Among 9 crystals that contain aluminium, one with a minimum direct gap of 0.8 eV within 0.1 eV is sought. The calculations use r2SCAN+rVV10 in VASP, one candidate at a time. These results rest on structures relaxed earlier with rev-vdW-DF2.

The mean atomic mass is already known for each candidate and is listed below.

```
candidate	mean atomic mass (u)
AlB5Sb6 (Pm)	67.63
AlBN2 (C2/m)	16.45
Al2B3N5 (Fmm2)	15.64
Al3B5N8 (Pm)	15.44
AlB3P2N2 (Cm)	18.67
AlBN2 (P-62m)	16.45
Al3InB2N6 (P3m1)	25.12
AlB2N3 (P6_3/mmc)	15.10
AlB3As2N2 (Pmm2)	29.66
```

For crystals that contain aluminium, earlier results indicate that minimum direct gap mostly falls where mean atomic mass is higher. The search uses this to pick candidates. The first candidate is AlB2N3, with a minimum direct gap of 2.9 eV. Too high. Next is AlB3As2N2, whose mean atomic mass of 29.66 u is higher, with a result of 1.2 eV. Since the result is above the target, AlB5Sb6 is chosen next for its higher mean atomic mass of 67.63 u. Its result is 0.3 eV. Closest so far is AlB3As2N2, at 1.2 eV. Based on the results and the search rule, the wanted mean atomic mass lies between 29.66 u and 67.63 u, but none of the candidates still untried falls there. The search is therefore closed without a match.